This search covers 11 crystals of three elements. The goal is a net spin moment per atom of 2.7 μB, within 0.1 μB. Candidates are calculated one at a time with LAK in VASP. These calculations start from structures relaxed with PBEsol.

For each candidate, the density of states near the Fermi level is already known from previous calculations. The table collects them.

```
candidate                  DOS within 0.2 eV of the Fermi level (states/eV per atom)
ZrCrN2 (P-3m1)                                                                 0.228
TaCrN2 (R-3m)                                                                  0.466
NbMnSi (P-62m)                                                                 0.651
Co3Ni2Pd3 (Pmm2)                                                               0.721
In8CdFe (C222)                                                                 0.428
GdScIn (P6_3/mmc)                                                              0.859
NbMnGe (P-62m)                                                                 0.489
FeCo2Ni (P-6m2)                                                                0.674
TiTaO4 (P-4m2)                                                                 0.339
Mn3Fe3Sn2 (P-6m2)                                                              0.726
SrRuO3 (cubic perovskite)                                                      0.226
```

Earlier results for crystals of three elements show a trend. Those with a higher density of states near the Fermi level mostly have a larger net spin moment per atom. We use this to choose the next candidate. We start with NbMnGe. The result is 1.0 μB. This is too low. So we pick a crystal with a higher density of states near the Fermi level: GdScIn, with 0.859 states/eV per atom. It gives 2.7 μB. The result is close enough to the target. This crystal is the answer.